I looked among 12 crystals of space group Cm for a volume per atom of 12.456 Å³, within 0.700 Å³. The volume per atom was calculated for one candidate after another, with SevenNet-l3i5 in SevenNet. The table below gives the known mean atomic mass of every candidate.

| candidate | mean atomic mass (u) |
|---|---|
| Al3Ga2InSb6 | 88.81 |
| Bi5SbAs6 | 134.68 |
| Rb6AlInO6 | 53.61 |
| Lu2AlGaO6 | 54.26 |
| TaV3P4 | 57.21 |
| Ga4SbAs3 | 78.18 |
| Ta2Nb2SbAs4P3 | 88.51 |
| HfSnSO3 | 62.88 |
| Mg2Ti3SnO10 | 29.43 |
| Ta2W2Mo2As5P | 110.59 |
| BaSr3Sn2O8 | 54.69 |
| Ga5SbAsPN2 | 60.43 |

For crystals of space group Cm, earlier results indicate that a higher mean atomic mass mostly goes with a larger volume per atom, and I chose the candidates with this in mind. The first candidate is Bi5SbAs6, and its volume per atom comes out as 30.022 Å³. Too high, so I looked for a lower mean atomic mass and took TaV3P4 (57.21 u). The result is 14.268 Å³. A straight line through the last two results puts the target at a mean atomic mass of about 48.30 u. Of the remaining candidates, Rb6AlInO6 comes nearest, at 53.61 u. It gives 21.866 Å³. The rule of thumb failed for Rb6AlInO6, whose result moved away from the target. The mean atomic mass is not the only factor, so I went on with the search. Since the result is too high, the next candidate has a lower mean atomic mass. I chose Mg2Ti3SnO10 (29.43 u), which gives 12.151 Å³. So this is the crystal that the search was meant to find, reached after four runs.